Effect of biaxial strain in the (0001) plane on the band gap of LiNbO2 (P6_3/mmc)

The target is a band gap of 1.62 eV for LiNbO2 (P6_3/mmc), within 0.01 eV. To find the biaxial strain in the (0001) plane that gives it, runs with PBEsol in Quantum ESPRESSO were made. Structural relaxation preceded the calculations and was done with PBE. Runs are restricted to -1, -0.5, 0, +0.5 and +1 %, and no intermediate settings can be computed.

At +0.5 %, the first run gives 1.59 eV.
Since the value is too low and the direction is not yet known, a second run follows at -0.5 %, giving 1.65 eV.
Drawing a straight line through the last two results puts the target near 0.00 %, so the next run is at 0 %. It gives 1.62 eV.
This lies within the tolerance, and the search ends here.